## The Debye temperature of CaS (rock salt) as a function of share of S replaced by O

The goal is a Debye temperature of 587 K for CaS (rock salt), within 10 K. We vary the share of S replaced by O and calculate with PBEsol in VASP. Calculations are available only at 0, 25, 75 and 100 %.

Run one uses 0 % and gives 463 K. The search began at an end of the available settings. That result falls short of the target. The next candidate is 75 %, on the only side left. It yields 589 K. It matches the target of 587 K within the tolerance. No further runs are needed.